The question for Ni (fcc) is at which thickness of a film with (111) faces its density of states near the Fermi level reaches 1.685 states/eV per atom, within 0.005 states/eV per atom. We answer it with LDA calculations in GPAW 26.7.0. We can run the calculations at 5.9, 9.9, 13.8 and 17.8 Å and at no other settings.

At 5.9 Å, the first result is 1.854 states/eV per atom. Run one was already at the end of the range, and the value was too high. That leaves one direction to go, so the next run used 9.9 Å. Result: 1.708 states/eV per atom. The last step went the right way but not far enough, so we go further, to 17.8 Å. It gives 1.682 states/eV per atom. That is inside the tolerance, so the search stops here after three runs.